Calculations with LDA (VWN) in FLEUR MaX-R8.1 are used to find, among 9 crystals that contain silicon, one whose minimum direct gap equals 5.1 eV within 0.2 eV. One candidate is calculated at a time. All calculations start from structures previously relaxed with PBE. The mean atomic mass, known for all candidates, is given in the table below.

```
candidate              mean atomic mass (u)
SiSn3O8 (C2/m)                        42.68
Mg2HfSiO6 (R3)                        35.12
Si2GeSnO8 (Immm)                      31.29
SiO2 (I4_1/amd)                       20.03
ZrPtSi (half-Heusler)                104.80
SiGe (Imm2)                           50.36
Mg2TiSiO6 (R3)                        22.06
SiO2 (P4_2/mnm)                       20.03
SiGeO4 (Cmmm)                         27.45
```

The search draws on a tendency seen in earlier results for crystals that contain silicon, where those with a higher mean atomic mass mostly have a smaller minimum direct gap. Si2GeSnO8 is taken first. Its minimum direct gap comes out as 2.1 eV. Since the result is below target, SiO2 (P4_2/mnm) is chosen for its lower mean atomic mass of 20.03 u. It gives 5.0 eV. The result is close enough to 5.1 eV, so this is the crystal that was looked for. The search took two runs.